### Finding the share of La replaced by Y at which LaIO (P4/nmm) reaches a target shear modulus

The goal is a shear modulus of 24.97 GPa for LaIO (P4/nmm), within 0.40 GPa, by adjusting the share of La replaced by Y. The runs below were done with MACE-MPA-0+D3(BJ) in MACE 0.3.16. Runs can be set up at 0, 25, 50, 75 and 100 %, but not at any setting other than these.

At 25 % the result is 26.50 GPa. That is too high, and from one run alone it is not clear which way to go, so a second run is made at 75 %. It gives 23.09 GPa. A linear estimate based on the last two runs suggests 47 %. The closest setting is 50 %, and the calculation there gives 24.86 GPa. That is within tolerance of the target, so the search stops here.